At what biaxial strain in the (001) plane does the minimum direct gap of Na2TaNbO6 (P4/mmm) come to 2.140 eV within 0.006 eV? I determined this with PBE calculations in VASP. The available runs cover -3, -2, -1 and 0 % and nothing in between.

I start at -2 % and get 2.094 eV. The result lies below the target. I do not yet know which way to go, so I try -1 %, which gives 2.052 eV. Drawing a straight line through the last two results puts the target at about -3.1 %. At -3 %, the nearest setting I can use, the result is 2.141 eV. This lies close enough to the target of 2.140 eV, and I stopped after three runs.